### Finding the right biaxial strain in the (0001) plane for the volume per atom of MoTeSe (P6_3mc)

At what biaxial strain in the (0001) plane does the volume per atom of MoTeSe (P6_3mc) reach 22.6 Å³, within 0.1 Å³? Calculations with LDA in CP2K answer the question. The calculations could be run only at -1.6, -0.8, 0, +0.8 and +1.6 %.

The first run, at 0 %, gives 22.0 Å³. The value stands too low at this point. Because stretching a crystal usually gives it more volume, the right move is clear. The search goes to +1.6 %. There it finds 22.6 Å³. The value falls within the tolerance. With two runs, the search is complete.